Which of 12 crystals of space group Imm2 has a formation energy of -1.519 eV/atom, within 0.060 eV/atom? Candidates are calculated one at a time with r2SCAN in GPAW.

The following volumes per atom come from earlier calculations on the candidates.

```
candidate    volume per atom (Å³)
Au2GeSe3                     25.5
CoNiRuSi6                    13.5
Hf2TiTaNbC5                  11.5
Zn5Te4Se                     27.0
In3BiTe4Se2                  29.3
Hf2AlC                       15.6
TaNbAs2                      17.5
Al2BAsP2                     18.1
HfTiTaO6                     10.2
Al2InAsP2                    22.9
Si2Sn                        24.6
AlGa4As5                     22.9
```

For crystals of space group Imm2, the formation energy is mostly higher where the volume per atom is larger, according to earlier results. The next candidate is chosen on this basis. CoNiRuSi6 comes first and gives -0.360 eV/atom. Next, with a smaller volume per atom: HfTiTaO6 (10.2 Å³), giving -3.182 eV/atom. From a straight line through the last two runs, the target lies near a volume per atom of 12.1 Å³. Hf2TiTaNbC5 (11.5 Å³) is nearest among the rest and gives -0.972 eV/atom. The search ended without a match. Based on the results so far and the search rule, the wanted crystal should have a volume per atom between 10.2 Å³ and 11.5 Å³, but no untried candidate falls in that range. The closest result was that of Hf2TiTaNbC5, at -0.972 eV/atom.